This section seeks the pressure for which PtWS4 (P2/m) attains a density of 7.681 g/cm³, allowing a deviation of 0.010 g/cm³. The density is calculated with vdW-DF-cx using SIESTA. Runs were possible at 0, 0.5, 1 and 1.5 GPa only, and the discussion below is confined to these settings.

The search begins at 0.5 GPa, where the result is 7.756 g/cm³. At 0 GPa, the calculation gives 7.679 g/cm³. This setting was selected because the preceding value was too high and because pressure raises the density. The target is reached at 0 GPa, with a value of 7.679 g/cm³, after two runs.